The goal was to identify which of 13 crystals that contain indium has a maximum zone-centre phonon frequency without LO shift of 213.8 cm⁻¹ to within 20.0 cm⁻¹. For this purpose, the maximum zone-centre phonon frequency without LO shift was calculated with PBEsol in VASP 6.6.1, one candidate after another.

Earlier calculations provide the mean nearest-neighbour distance for each candidate, and these values are collected in the following table.

| candidate | structure | mean nearest-neighbour distance (Å) |
|---|---|---|
| InCuPt | half-Heusler | 2.5635 |
| InPt5P | P4/mmm | 2.5322 |
| RbInTe2 | I4/mcm | 3.0393 |
| In2BAsP2 | P3m1 | 2.2864 |
| InTlSbN | P3m1 | 2.3846 |
| In2O3 | C2/c | 2.0867 |
| YAl2InN4 | I-4 | 1.9809 |
| AlIn | CsCl type | 3.0316 |
| SrIn3 | Cu3Au type | 3.3704 |
| Ga3InSb4 | P-4m2 | 2.6772 |
| InAg2Ge | Heusler | 2.9090 |
| InO | I4/mmm | 2.1961 |
| In6SbAs2P3 | P-4m2 | 2.5988 |

For crystals that contain indium, a larger mean nearest-neighbour distance has mostly been found alongside a lower maximum zone-centre phonon frequency without LO shift in earlier results, which informed the order in which candidates were examined.

For the first candidate, YAl2InN4, we obtain a maximum zone-centre phonon frequency without LO shift of 672.8 cm⁻¹. This is above the target, so we turned to a crystal with a larger mean nearest-neighbour distance, namely InAg2Ge (2.9090 Å), which gives 115.5 cm⁻¹. Going by a linear estimate through the last two results, the target lies at a mean nearest-neighbour distance near 2.7453 Å. Among the remaining crystals, Ga3InSb4 is closest with 2.6772 Å, and it gives 215.0 cm⁻¹. Its value matches the target of 213.8 cm⁻¹ within the tolerance, so this is the crystal that was sought.